The question here is which of 11 crystals that contain yttrium has a maximum zone-centre phonon frequency without LO shift of 641.8 cm⁻¹, within 6.0 cm⁻¹. We calculate the maximum zone-centre phonon frequency without LO shift for one candidate at a time with PET-OMAD-S+D3(BJ) in UPET.

Here is the bulk modulus of each candidate, taken from earlier calculations.

\begin{tabular}{lr}
\hline
candidate & bulk modulus (GPa) \\
\hline
YScGa2N4 (R-3m) & 205.6 \\
YInB2N4 (R3m) & 89.1 \\
Y2ScGaN4 (P2/m) & 178.8 \\
Y3Sc2N5 (R-3m) & 182.4 \\
YSc2GaN4 (Cmmm) & 201.4 \\
YSc2InN4 (Cmmm) & 193.9 \\
YSc2N3 (I4/mmm) & 192.5 \\
YScAlN3 (P3m1) & 202.4 \\
YScInN3 (Imm2) & 184.6 \\
YSc2AlN4 (Cmmm) & 209.6 \\
YAgSe2 (P3m1) & 65.6 \\
\hline
\end{tabular}

Among crystals that contain yttrium, a higher bulk modulus has mostly gone together with a higher maximum zone-centre phonon frequency without LO shift in earlier results, which helps guide the choice here. The first candidate is YScGa2N4, and its maximum zone-centre phonon frequency without LO shift comes out as 654.7 cm⁻¹. Too high, so the next candidate should have a lower bulk modulus. We take YSc2GaN4 (201.4 GPa) and get 644.9 cm⁻¹. The result falls inside the tolerance, so this crystal is the one we were after.